This entry records a search among 12 crystals that contain sulfur for a density of 6.89 g/cm³, within 0.20 g/cm³. I run PBE in VASP for one candidate at a time. The candidates and their mean atomic masses, which are already known:

```json
[
  {"candidate": "AlTlS3", "structure": "P3m1", "mean atomic mass (u)": 66},
  {"candidate": "RbY2S2", "structure": "P4/mmm", "mean atomic mass (u)": 65},
  {"candidate": "Na2S", "structure": "P6_3/mmc", "mean atomic mass (u)": 26},
  {"candidate": "Cd3S", "structure": "Cu3Au type", "mean atomic mass (u)": 92},
  {"candidate": "Mg5ZnS6", "structure": "P1", "mean atomic mass (u)": 32},
  {"candidate": "GeS3", "structure": "Cu3Au type", "mean atomic mass (u)": 42},
  {"candidate": "CsTaS2", "structure": "P-6m2", "mean atomic mass (u)": 94},
  {"candidate": "SiTeS", "structure": "P4/mmm", "mean atomic mass (u)": 63},
  {"candidate": "Zn5Se2S3", "structure": "P1", "mean atomic mass (u)": 58},
  {"candidate": "ScPt3S", "structure": "P4mm", "mean atomic mass (u)": 132},
  {"candidate": "MgS5", "structure": "P-62m", "mean atomic mass (u)": 31},
  {"candidate": "Zr3S2", "structure": "R-3c", "mean atomic mass (u)": 68}
]
```

Among crystals that contain sulfur, a higher mean atomic mass has mostly gone with a higher density in earlier results, so I let that guide which candidate to try.

For GeS3, the first candidate, I get 3.98 g/cm³.

Too low, so I move to a higher mean atomic mass and pick Zr3S2 (68 u). The result is 5.65 g/cm³.

Drawing a straight line through the two most recent results, the target corresponds to a mean atomic mass of roughly 87 u. Of the candidates left, Cd3S (92 u) is nearest, and its result is 6.91 g/cm³.

The result is close enough to 6.89 g/cm³, which makes this the crystal I was after.